### Finding a crystal with a set maximum zone-centre phonon frequency without LO shift among crystals that contain platinum

The task is to find which of 14 crystals that contain platinum has a maximum zone-centre phonon frequency without LO shift of 234.75 cm⁻¹, within 8.00 cm⁻¹. The maximum zone-centre phonon frequency without LO shift is calculated for one candidate at a time, with PET-OMat-S in UPET.

For every candidate, the mean atomic mass is already known. It is given in the table below.

```
candidate	structure	mean atomic mass (u)
Fe4Ni3Pt	I4/mmm	74.32
Al8Ag2PtRu	C2	60.65
Fe4CoNi2Pt	P4mm	74.35
PdPtSi2	Pmc2_1	89.42
AlNi6Pt	P4/mmm	71.78
Fe2NiPt	I4/mmm	91.37
Cu3PtSn4	P2/m	107.57
FeCoPt2	F-43m	126.23
Co10NiPt5	Pm	101.46
MnCoPt6	P4/mmm	160.54
Ga2PdPt	P4/mmm	110.24
CoNi3Pt2	C2/m	104.20
Al3CoPtRu	P4mm	72.67
PdPt3Ge4	Pm	122.77
```

The choice of candidates is guided by earlier results. For crystals that contain platinum, those with a higher mean atomic mass mostly have a lower maximum zone-centre phonon frequency without LO shift.

A first calculation for Fe4CoNi2Pt yields a maximum zone-centre phonon frequency without LO shift of 247.17 cm⁻¹.

This result is too high. A crystal with a higher mean atomic mass is therefore next. This is PdPtSi2, with a mean atomic mass of 89.42 u. It gives 388.70 cm⁻¹.

For PdPtSi2, the value went the wrong way. The mean atomic mass alone does not decide the outcome. The search continues. To bring the value down, MnCoPt6 is calculated (mean atomic mass 160.54 u, higher): 196.91 cm⁻¹.

The result is too low. So the search turns to a lower mean atomic mass. The choice is FeCoPt2, at 126.23 u. Its result is 175.75 cm⁻¹.

The result for FeCoPt2 departs from the expected trend. The mean atomic mass does not account for everything. Further candidates follow. Because the last value is too low, Co10NiPt5 is chosen next for its lower mean atomic mass of 101.46 u, yielding 255.44 cm⁻¹.

A straight line through the last two results puts the target at a mean atomic mass of about 107.89 u. Among the remaining candidates, Cu3PtSn4 comes nearest, at 107.57 u. It gives 234.88 cm⁻¹.

The result matches the target of 234.75 cm⁻¹ within the tolerance. The search ends with this crystal.